Tuning BN (wurtzite) to a wanted phonon-limited electron mobility at 300 K in the strained plane by varying the biaxial strain in the (11-20) plane

At what biaxial strain in the (11-20) plane does BN (wurtzite) reach a phonon-limited electron mobility at 300 K in the strained plane of 3135 cm²/(V s), to within 100 cm²/(V s)? Calculations with PBEsol in Quantum ESPRESSO can settle this. Mobilities combine HSE06 bands (VASP) with GGA electron–phonon couplings (Quantum ESPRESSO). The settings available are -1.6, -0.8, 0, +0.8 and +1.6 %. No other values can be run.

I started at +0.8 %, which gives 2120 cm²/(V s). This falls short of the target. To find out which way to move, the next run is at +1.6 %, and it comes out at 1730 cm²/(V s). A straight line through the last two runs reaches the target at about -1.28 %. The nearest available setting is -1.6 %, which gives 3863 cm²/(V s). From the last two results, a straight line hits the target at roughly -0.51 %. The nearest setting, -0.8 %, gives 3189 cm²/(V s). That meets the target within the tolerance, and the search ends here.